The aim here is to find at which pressure the elastic constant C12 of LiBr (rock salt) comes to 27 GPa, within 1 GPa. I answer this with PBE calculations in Quantum ESPRESSO. Calculations can be carried out only at the following settings: 0, 5, 10 and 15 GPa.

I began at 0 GPa and obtained 18 GPa. My first run, at an end of the range of settings, fell short of the target. With every remaining setting on one side of it, I continued with 10 GPa and obtained 35 GPa. From a linear estimate through the last two points, the target should lie at roughly 5.3 GPa. I chose 5 GPa as the nearest available setting, which gave 27 GPa. With this value inside the tolerance, I stopped the search after three runs in total.